Calculations with PBE in VASP serve to locate the biaxial strain in the (110) plane at which Ba2Hf3PbO9 (P4/mmm) reaches a mean nearest-neighbour distance of 2.246 Å, within 0.002 Å. Runs are possible at -1.5, -0.75, 0, +0.75 and +1.5 % only, so the answer has to be one of these settings.

With the setting at 0 %, the first result is 2.260 Å. So far the result is too high, and because stretching a crystal usually moves its atoms apart, the search moves to -0.75 %. There the calculation gives 2.250 Å. The direction was right, the distance not. At -1.5 %, further on, the result is 2.239 Å. The search ends without a match. Settings -1.5 % and -0.75 % are neighbours and their results bracket 2.246 Å, yet both fall outside the tolerance. Of the two, -0.75 % comes closest at 2.250 Å. Linear interpolation puts the target at about -1.02 %.